# Finding the share of Ti replaced by Nb that gives TiB2 (P6/mmm) a chosen heat capacity at 300 K

This section finds the share of Ti replaced by Nb at which TiB2 (P6/mmm) has a heat capacity at 300 K of 15.52 J/(K·mol of atoms), within 0.10 J/(K·mol of atoms). The runs use PBEsol in Quantum ESPRESSO. The available runs are limited to 0, 33.3, 66.7 and 100 %.

A first run is made at 0 %. The result is 14.55 J/(K·mol of atoms).

Too low a result at the end of the range leaves only one direction open. The first run gave such a result. The next run therefore uses 33.3 %. It yields 15.21 J/(K·mol of atoms).

The target is not yet reached, though the step went the right way. The next run at 66.7 % gives 15.78 J/(K·mol of atoms).

Neither 33.3 % nor 66.7 % reaches 15.52 J/(K·mol of atoms) within the tolerance, though the target lies between their results. These two settings are neighbours, so no setting fits. Of the two, 66.7 % is closer, with 15.78 J/(K·mol of atoms). A straight line through both results meets the target near 51 %.